## Among crystals of space group Imm2, a crystal with the wanted transverse speed of sound

The transverse speed of sound of 10 crystals of space group Imm2 is calculated one by one with Stillinger-Weber in LAMMPS until one comes within 0.040 km/s of 1.446 km/s. The following table lists the volume per atom of each candidate, taken from earlier calculations.

| candidate | volume per atom (Å³) |
|---|---|
| Zn5TeSe3S | 23.448 |
| Zn2CdHg2Te5 | 31.513 |
| Zn3Hg2Se5 | 24.787 |
| Zn4HgTeSe4 | 24.958 |
| Zn4CdTeSe4 | 24.816 |
| Cd5Se4S | 27.092 |
| CdHg4Te5 | 33.755 |
| Zn2Hg3Te4Se | 30.353 |
| ZnCd4Te3Se2 | 30.242 |
| Cd5Hg2Te6Se | 32.937 |

Since earlier results for crystals of space group Imm2 show that those with a larger volume per atom mostly have a lower transverse speed of sound, the volume per atom of each candidate offered a guide to where its transverse speed of sound would lie.

The first candidate is Cd5Se4S, and its transverse speed of sound comes out as 2.434 km/s. This is above the target, and CdHg4Te5 is chosen next for its larger volume per atom of 33.755 Å³. It yields 1.421 km/s. The crystal therefore meets the condition, and no further candidates need to be checked.